Calculations with TASK in GPAW are made for one candidate at a time to find which of 11 crystals that contain fluorine has a band gap of 12.79 eV to within 0.20 eV. All structures were first relaxed with PBEsol and then used as input.

For guidance, the mean atomic mass of each candidate is known and tabulated here.

```
candidate,mean atomic mass (u)
CsF (rock salt),76.0
LiF (rock salt),13.0
CsMgF3 (cubic perovskite),42.8
AlF3 (ReO3 type),21.0
Cs2NaYF6 (Fm-3m),49.2
K3TeF (Pm-3m),52.8
GaF3 (R-3c),31.7
InF3 (ReO3 type),43.0
InF3 (R-3c),43.0
Cs2NaScF6 (Fm-3m),44.8
NaF (rock salt),21.0
```

In earlier results for crystals that contain fluorine, mean atomic masses and band gaps mostly moved in opposite directions: a higher mean atomic mass, a smaller band gap. This trend guides the selection here.

First candidate: CsF. Calculated band gap: 8.00 eV.

This is too low, so a crystal with a lower mean atomic mass is next: InF3 (ReO3 type), with 43.0 u. It gives 6.46 eV.

Against the rule of thumb, the result for InF3 (ReO3 type) increased the distance to the target. Mean atomic mass does not account for everything, so further candidates are calculated. Since the result is below target, LiF is chosen for its lower mean atomic mass of 13.0 u. It gives 12.90 eV.

The value agrees with 12.79 eV within tolerance, which identifies this crystal as the one being searched for.